We look for the thickness of a film with (110) faces that brings the mean nearest-neighbour distance of GaAs (zinc blende) to 2.4399 Å, to within 0.0030 Å, with PBE calculations run in GPAW. No setting other than 4.1, 10.2, 16.3 and 22.4 Å can be run.

We start at 10.2 Å and obtain 2.4822 Å.

The value exceeds the target. To find the direction, a second run is made at 4.1 Å. It gives 2.4381 Å. That meets the target 2.4399 Å within the tolerance. Search complete after two runs.